### Search among crystals of space group P-6m2 for a given elastic constant C13

The question is which of 12 crystals of space group P-6m2 has an elastic constant C13 of 167 GPa, within 4 GPa. The elastic constant C13 is calculated for one candidate at a time with PET-OMAD-S in UPET. Values of volume per atom known from earlier calculations are listed below for each candidate:

```
candidate,volume per atom (Å³)
Ti6ZnSn,16.558
Al6RhIr,14.256
V6GePb,14.350
NbRuCN,11.803
Cu6RhIr,12.028
Al3Cu3Ir2,14.302
InCuPd2,15.612
HfRuWC,13.563
TiMoSi2,14.593
Ti4HgPbC2,14.778
CuRu3,13.034
LiCuAg2Se2,16.447
```

Earlier results for crystals of space group P-6m2 indicate that those with a larger volume per atom mostly have a lower elastic constant C13, and the choice was guided by this.

1. The search begins with Al6RhIr. Its elastic constant C13 comes out as 98 GPa.
2. This is too low, so a crystal with a smaller volume per atom is taken next: NbRuCN, with a volume per atom of 11.803 Å³. It gives 168 GPa.

This crystal is thus the one that was sought, found after two runs.